Target for SnSiO4 (Cmmm): a band gap of 1.816 eV, within 0.020 eV. I change the biaxial strain in the (001) plane and calculate each setting with PBEsol in VASP. I can only run the calculations at 0, +0.8, +1.6 and +2.4 %.

The first run, at 0 %, gives 2.071 eV.

My starting point was already at the end of the range, and the result there was too high. That leaves only one direction to go, so the next run was +1.6 %, which gave 1.824 eV.

Good enough: the result is within tolerance, and I made two runs in total.